The task was to find a crystal with a longitudinal speed of sound of 5.0 km/s, within 0.1 km/s, among 11 crystals that contain selenium. Calculations used Stillinger-Weber in LAMMPS, one crystal after another.

The table below lists the known mean atomic mass of each candidate.

| candidate | mean atomic mass (u) |
|---|---|
| Cd4SeS3 (P-43m) | 78.10 |
| Zn3HgTe2Se2 (Cm) | 101.23 |
| Zn7Se2S5 (I-4m2) | 55.42 |
| CdHg3Te3Se (Cm) | 146.99 |
| Hg3TeSe2 (P3m1) | 147.89 |
| Hg2SeS (P-4m2) | 128.05 |
| Zn6TeSe4S (P3m1) | 72.32 |
| Zn3Cd5SeS7 (P3m1) | 66.35 |
| Zn3Cd6HgTe8Se2 (C2) | 112.50 |
| Cd4Te3Se (P-43m) | 113.93 |
| Zn2Cd3TeSe4 (Cm) | 91.15 |

The choice followed earlier results for crystals that contain selenium. In these, the longitudinal speed of sound was mostly lower where the mean atomic mass was higher. Cd4Te3Se was calculated first. The longitudinal speed of sound was 3.6 km/s. Below the target. A crystal with a lower mean atomic mass was needed. We took Zn3Cd5SeS7 (66.35 u), which gave 5.1 km/s. The crystal matched the target. We stopped here.